Selecting from crystals that contain silver by Debye temperature

The task is to find, among 11 crystals that contain silver, a crystal whose Debye temperature is 161.99 K, with a tolerance of 4.00 K. Each candidate is calculated in turn using PET-OMAD-S in UPET 0.3.1. Previous calculations provide the volume per atom of each candidate, and the table below gathers them together.

| candidate | structure | volume per atom (Å³) |
|---|---|---|
| NaLi2AgS2 | P-4m2 | 18.12 |
| In3AgSbAsSe2 | Pm | 29.29 |
| AlAg | P-3m1 | 16.27 |
| LiLa2Ag3 | R-3m | 22.03 |
| CuAg3I4 | P-43m | 31.76 |
| In3Ag12Au | Pmmm | 17.45 |
| Ag3PS4 | I-42m | 20.83 |
| CdCuAgGeTe4 | I-4 | 29.69 |
| NaAg3Cl4 | Pm-3m | 20.48 |
| BaAgSF | P4/nmm | 20.27 |
| YInAg2 | Heusler | 20.32 |

The choice is guided by earlier results for crystals that contain silver, in which those with a larger volume per atom mostly have a lower Debye temperature.

The search begins with NaLi2AgS2, for which the calculation gives 262.30 K.

The result is above the target. We therefore move to a larger volume per atom and take CuAg3I4 (31.76 Å³), which gives 118.17 K.

The last two results, taken on a straight line, point to a volume per atom of about 27.61 Å³. We therefore take In3AgSbAsSe2, whose volume per atom of 29.29 Å³ is nearest, and obtain 187.73 K.

Assuming a straight line through the last two results gives an estimated volume per atom of 30.20 Å³. Of the candidates still open, CdCuAgGeTe4, with 29.69 Å³, is closest. It gives 177.80 K.

At this point the search stops. To fit, a crystal would need a volume per atom somewhere between 29.69 Å³ and 31.76 Å³, as the rule behind the search and the values obtained so far suggest. None of the untried candidates has a volume per atom in that interval. The nearest value was 177.80 K, for CdCuAgGeTe4.